Calculations with MACE-MPA-0+D3(BJ) in MACE are used to find the strain along [0001] under uniaxial stress at which the transverse strain of ZnCd4TeSe4 (R3m) equals 0.29 % to within 0.06 %. Calculations are restricted to the settings -2, -1, +1 and +2 %.

A first run at -2 % gives a value of 0.65 %.

The result so far is too high, and a crystal that is stretched in one direction usually shrinks across it. On that basis the search continues with -1 %, which returns 0.32 %.

That meets the target of 0.29 % within the set tolerance, so no further runs are needed.